Finding the pressure that gives In2Ag2Au3Sn3 (Pm) a target lattice parameter a

Which pressure brings the lattice parameter a of In2Ag2Au3Sn3 (Pm) to 5.788 Å, within 0.004 Å? The answer is sought with PBEsol in Quantum ESPRESSO. Calculations are available only at the following settings: 0, 1.5, 3 and 6 GPa.

The search begins at 0 GPa, with a result of 5.798 Å. So far the result is too high. It is known that pressure usually shortens the lattice parameters. The search therefore continues with 3 GPa and obtains 5.772 Å. The last two runs, joined by a straight line, point to about 1.2 GPa. The run at 1.5 GPa, the nearest setting, gives 5.787 Å. With this value inside the tolerance, no further runs are needed.